Following the band gap of TaAlO4 (I4_1md) as the biaxial strain in the (001) plane changes, up to the target value

Here the task is to find which biaxial strain in the (001) plane gives TaAlO4 (I4_1md) a band gap of 4.66 eV, within 0.01 eV, and HSE06@PBE calculations in GPAW 26.7.0 do the work. The crystal structures were relaxed beforehand with PBE, and these calculations start from those structures. Now, runs can be done at -1.5, 0, +1.5 and +3 %, but not at any other setting.

First we try 0 %. That gives 4.57 eV. The value falls short, and with only one point we don't know which way to go. A second run at -1.5 % gives 4.50 eV. A straight line through the last two runs reaches the target at about +1.9 %. The nearest setting we can use is +1.5 %, and it gives 4.66 eV. That result is within the tolerance, and the search ends.